Which of 12 crystals of three elements has a maximum zone-centre phonon frequency without LO shift of 259.5 cm⁻¹, within 30.0 cm⁻¹? The maximum zone-centre phonon frequency without LO shift is calculated with PBEsol in VASP 6.6.1, one candidate at a time. The following values of volume per atom come from earlier calculations on the candidates.

| candidate | structure | volume per atom (Å³) |
|---|---|---|
| GaInSe3 | P6_3/mmc | 24.6 |
| TiAlRu2 | P4/mmm | 13.7 |
| CdCS3 | R-3c | 19.6 |
| In2CuAg | Pmm2 | 18.7 |
| Ti2CdSi | Pmmm | 16.0 |
| MnCdS2 | P3m1 | 22.9 |
| Mg2OsH6 | Fm-3m | 8.0 |
| BaPbBi2 | P4/mmm | 32.3 |
| InAgSn | P3m1 | 22.6 |
| ZnBeS2 | P3m1 | 16.7 |
| Al3As2P | I-4m2 | 22.1 |
| MgAl2C2 | P-3m1 | 11.4 |

In earlier results for crystals of three elements, those whose volume per atom is larger mostly have a lower maximum zone-centre phonon frequency without LO shift. The selection follows this rule, restricted to crystals of three elements.

BaPbBi2 comes first and gives 116.6 cm⁻¹. This is too low, so a crystal with a smaller volume per atom is next: GaInSe3, with 24.6 Å³. It gives 259.0 cm⁻¹. The search stops here, since this crystal meets the target. Total: two runs.